# Identification of a crystal with a given isotopically pure lattice thermal conductivity at 300 K among crystals of three elements

Calculations with r2SCAN in the unnamed code are made, one candidate after another, to find which of 14 crystals of three elements reaches an isotopically pure lattice thermal conductivity at 300 K of 47 W/(m K) within 2 W/(m K). Known in advance for all candidates is the mean atomic mass, as listed here:

| candidate | mean atomic mass (u) |
|---|---|
| Ti2N2O (I4/mmm) | 27.9 |
| AlInP2 (Pmn2_1) | 50.9 |
| Ga4In3As7 (R3m) | 82.0 |
| InCuTe2 (I-42d) | 108.4 |
| Ag2SiTe3 (Cmc2_1) | 104.4 |
| Lu2Si2O7 (C2/m) | 47.1 |
| Zn3CdS4 (Pmm2) | 54.6 |
| Al5Sb2As3 (Imm2) | 60.3 |
| Zn3Se2S (P3m1) | 64.4 |
| LaBiO4 (C2/c) | 68.6 |
| SiGe5N8 (R-3m) | 35.9 |
| Ga4AsP3 (P3m1) | 55.8 |
| BeGeAs2 (I-42d) | 57.9 |
| MgCdTe2 (Pmc2_1) | 98.0 |

The choice follows a trend seen in earlier results for crystals of three elements, in which a higher mean atomic mass mostly goes with a lower isotopically pure lattice thermal conductivity at 300 K.

The first candidate is InCuTe2, for which the isotopically pure lattice thermal conductivity at 300 K comes out as 8 W/(m K).

Since the value is too low, Ga4AsP3 is calculated next, its mean atomic mass (55.8 u) being lower. The result is 52 W/(m K).

On a linear estimate from the two most recent results, the target corresponds to a mean atomic mass near 61.8 u. The closest remaining candidate is Al5Sb2As3, at 60.3 u. Its result is 38 W/(m K).

The value lies below the target. The search therefore turns to BeGeAs2, whose mean atomic mass of 57.9 u is lower, and obtains 48 W/(m K).

This crystal therefore meets the requirement, and the search ends.